### Matching a wanted volume per atom among crystals of space group R3

Which of 12 crystals of space group R3 has a volume per atom of 10.07 Å³, within 0.50 Å³? To answer this, the candidates are calculated one at a time with PBEsol in Quantum ESPRESSO.

The mean atomic mass is already known for all candidates. It is given in the table below.

| candidate | mean atomic mass (u) |
|---|---|
| TiAl2GaO6 | 26.8 |
| RbLiBi2O6 | 60.6 |
| Mg2SiGeSe6 | 62.3 |
| Cd2GeSnO6 | 51.2 |
| Sc2AlBiO6 | 42.2 |
| LiNb2AgO6 | 39.7 |
| ScAlGa2S6 | 40.4 |
| V3Al3As8 | 59.5 |
| ScFeBiSbO6 | 52.8 |
| AlGaBi2O6 | 61.1 |
| LaScAl2O6 | 33.4 |
| Li2ZrSeO6 | 28.0 |

Earlier results for crystals of space group R3 show that those with a higher mean atomic mass mostly have a larger volume per atom. This guides the choice.

1. The search begins with Cd2GeSnO6, which gives 11.34 Å³.
2. The result is too high. The next candidate is Sc2AlBiO6, with a lower mean atomic mass of 42.2 u. It gives 11.78 Å³.
3. The value for Sc2AlBiO6 does not follow the rule of thumb. It moved away from the target. Other factors besides the mean atomic mass matter. The search continues. Since the value is too high, the search moves to a lower mean atomic mass: LiNb2AgO6 (39.7 u), giving 11.43 Å³.
4. By a linear estimate, the target needs a mean atomic mass of about 30.0 u. Among the remaining crystals, Li2ZrSeO6 is closest (28.0 u). It gives 9.87 Å³.

The value is close enough to 10.07 Å³. This crystal is therefore the answer.